### Selecting from crystals that contain carbon by shear modulus

Which of 9 crystals that contain carbon has a shear modulus of 117.7 GPa, within 5.0 GPa? The shear modulus is calculated for one candidate at a time with PET-OMAD-S in UPET.

The formation energy of each candidate is known from earlier calculations and is listed in the following table.

```
candidate          formation energy (eV/atom)
W2C (Pnnm)                             -0.076
ZrSiCN (P4/mmm)                        -0.463
Sr2LiCBr (P4/mmm)                      -0.388
Zr2HfC2N (P3m1)                        -1.353
VC (rock salt)                         -0.541
Si9GeSnC (Cm)                           0.194
Ge2Pb5C3 (R3m)                          1.095
CaMg2C3N6 (C2/m)                       -0.772
Si2Ge2PbC (Cm)                          0.312
```

For crystals that contain carbon, earlier results indicate that the shear modulus is mostly lower when the formation energy is higher. The search makes use of this.

A first calculation for Si2Ge2PbC yields 24.6 GPa. Since the result is too low, the next candidate should have a lower formation energy. We choose VC, with -0.541 eV/atom, and obtain 177.5 GPa. From the last two results, a linear estimate suggests a formation energy of about -0.207 eV/atom. We therefore calculate W2C, whose formation energy of -0.076 eV/atom is the closest left, and obtain 140.5 GPa. The last two results define a straight line that reaches the target at a formation energy of about 0.211 eV/atom. The nearest candidate still available is Si9GeSnC, with 0.194 eV/atom, and its result is 48.4 GPa. The search ends here without a match for the target of 117.7 GPa. The results obtained so far, read alongside the guiding rule, indicate that the wanted crystal should have a formation energy between -0.076 eV/atom and 0.194 eV/atom. No candidate that remains untried has a formation energy in this interval. Of the crystals computed, W2C came closest, with a value of 140.5 GPa.